Among 14 crystals that contain tin, we look for one with a mean nearest-neighbour distance of 2.47 Å, to within 0.05 Å. Candidates are calculated one after another with PET-OMAD-S in UPET 0.3.1.

The table below gives the known mean atomic mass of each candidate.

```
candidate    structure  mean atomic mass (u)
Cd2SnO4           Pbam                    58
WSn3O8            Pmmm                    56
BeAg2SnSe4       I-42m                    82
HfSi3GeSnN8         Pm                    40
GeSn3Sb4         P-3m1                   114
Ge3SnS4             Pm                    58
SnSb         rock salt                   120
SnPN3             Amm2                    38
Ge3Sn            P-3m1                    84
ZnSn2Pb3Te6       C2/m                   141
SnPb2C           P-4m2                   136
Sn3N4             P6_3                    59
SiGe2Sn           Pmm2                    73
HfTiSn2O6        Fm-3m                    56
```

Earlier results for crystals that contain tin show that those with a higher mean atomic mass mostly have a larger mean nearest-neighbour distance. This guides the choice of the next candidate.

1. First candidate: HfSi3GeSnN8, with 1.79 Å.
2. The value is below the target. The next candidate, Ge3Sn, has a higher mean atomic mass of 84 u and yields 2.50 Å.

The tolerance is met, and the search ends with this crystal.